For As2Se3 (C2/m), the share of Se replaced by S is sought at which the density comes to 5.66 g/cm³ (within 0.08 g/cm³). Calculations with PBE+D3(BJ) in the unnamed plane-wave code were used for this. Runs can only be performed at the following settings: 0, 33.3, 66.7, 83.3 and 100 %.

Starting at 33.3 %, the result is 5.12 g/cm³. As the result is too low and the direction is not yet clear from one point, 83.3 % was tried as well. This gives 4.28 g/cm³. A straight line through the last two runs reaches the target at about 1 %. The nearest available setting is 0 %, which gives 5.61 g/cm³. The result is close enough to the target of 5.66 g/cm³, and three runs were needed in total.